### Locating a required elastic constant C11 among crystals that contain antimony

This experiment searches 10 crystals that contain antimony for an elastic constant C11 of 99.1 GPa, with a tolerance of 4.0 GPa. The elastic constant C11 of each candidate is obtained separately with PET-OMAD-S in UPET.

For each candidate, the volume per atom is already available from previous calculations, as follows.

```
candidate           volume per atom (Å³)
AlIn5Sb4As2 (P3m1)                  31.4
AlGaIn2Sb4 (P-42m)                  31.6
Ga2In4Sb3P3 (P3m1)                  27.8
BaCd2Sb2 (P-3m1)                    31.4
Tl3SbSe3 (R3m)                      28.8
AuSb2 (fluorite)                    25.9
KSbO3 (R-3)                         15.5
CuSbN2 (I-42d)                      13.1
Sr6BiSbN2 (Fm-3m)                   27.3
LaAuSb2 (P4/nmm)                    25.3
```

The choice is guided by earlier results for crystals that contain antimony: in most of them, a larger volume per atom is accompanied by a lower elastic constant C11.

First to be calculated is AlGaIn2Sb4, with 63.7 GPa.

This is too low, so a crystal with a smaller volume per atom is taken next: AuSb2, with 25.9 Å³. It gives 97.6 GPa.

This crystal meets the target of 99.1 GPa, which concludes the search after two runs.